### Matching a wanted band gap within a set of crystals that contain tin

Here we have 12 crystals that contain tin. We want one whose band gap is 1.783 eV, give or take 0.100 eV. The runs use LDA in GPAW 26.7.0, one candidate at a time. The structures used here come from an earlier relaxation with PBEsol.

The table gives the known mean atomic mass of each candidate.

```
candidate   structure  mean atomic mass (u)
HfZn2SnO6          R3                 52.40
Si3SnO8            C2                 27.58
MnAg2Sn       Heusler                 97.35
SnS              Pnma                 75.38
Si3SnO8          P3m1                 27.58
Ge3Sn            P3m1                 84.15
SnSiO4           Pmmm                 35.13
SrHf2SnO6      P4/mmm                 65.93
Nb2SnO6         P-3m1                 44.50
ZrSnO4             C2                 45.66
Si2Sn5C          P3m1                 82.72
ZnCd2Sn3O6         Cm                 61.86
```

We choose the next candidate with a rule from earlier results. For crystals that contain tin, the band gap is mostly smaller when the mean atomic mass is higher.

We start with Nb2SnO6. The result is 1.062 eV.

The result is too low. A crystal with a lower mean atomic mass should help. We choose SnSiO4, at 35.13 u, and get 1.715 eV.

The result is close enough to 1.783 eV, and the search stops here.